It was to be found which of 12 zirconium-doped crystals that contain carbon reaches a change in volume per atom of 0.72 %, within 0.04 %. For this, the candidates were calculated one at a time with PBEsol, using the unnamed plane-wave code. The table below gives the distance to the site's neighbours for each candidate, as obtained in earlier calculations.

| candidate | crystal structure | defect | mean distance to neighbours (Å) |
|---|---|---|---|
| TiTaC2 | R-3m | Zr-doped, cell of 32 atoms | 2.252 |
| TaNbC2 | Cm | Zr-doped, cell of 24 atoms | 2.273 |
| HfTa4C5 | R-3m | Zr-doped, cell of 40 atoms | 2.294 |
| Ti3AlC2 | P6_3/mmc | Zr-doped, cell of 48 atoms | 2.181 |
| Ta2GaC | P6_3/mmc | Zr-doped, cell of 32 atoms | 2.246 |
| Ti3AlC | Pm-3m | Zr-doped, cell of 40 atoms | 2.178 |
| TaVC2 | R-3m | Zr-doped, cell of 28 atoms | 2.237 |
| HfTi3CN3 | R3m | Zr-doped, cell of 32 atoms | 2.226 |
| Hf2Ti3C2N3 | R3m | Zr-doped, cell of 40 atoms | 2.259 |
| Hf3Ti3C2N4 | Cm | Zr-doped, cell of 36 atoms | 2.244 |
| Ti3Ta3Al2C4 | P-3m1 | Zr-doped, cell of 48 atoms | 2.269 |
| HfTaCN | Cm | Zr-doped, cell of 24 atoms | 2.278 |

The candidates were chosen with the help of earlier results for zirconium-doped crystals that contain carbon, in which a larger distance to the site's neighbours mostly goes together with a smaller change in volume per atom.

The first candidate taken was Zr-doped TiTaC2, and its change in volume per atom came out as 0.92 %.

To bring the result down, Zr-doped Ti3Ta3Al2C4 was taken next, as its distance to the site's neighbours of 2.269 Å is larger. It gave 0.71 %.

With this value the target of 0.72 % is reached within the tolerance, and this crystal was taken as the answer after two runs.